Calculations with MACE-MPA-0 in MACE 0.3.16 are used to find the strain along [010] under uniaxial stress at which the minimum optical phonon frequency of TiSi (Cmmm) comes to 153.5 cm⁻¹, allowing a deviation of 0.9 cm⁻¹. Calculations can be performed only at the following settings: -1, 0, +1 and +2 %.

The search begins at 0 %, where the value obtained is 147.8 cm⁻¹.

The value falls short of the target. One run alone does not indicate the direction of change, so a further run follows at +1 %, giving 141.8 cm⁻¹.

A linear estimate from the last two results places the target near -0.9 %. The run is therefore made at -1 %, the closest setting available, and yields 153.7 cm⁻¹.

It agrees with the target of 153.5 cm⁻¹ within the tolerance, which concludes the search.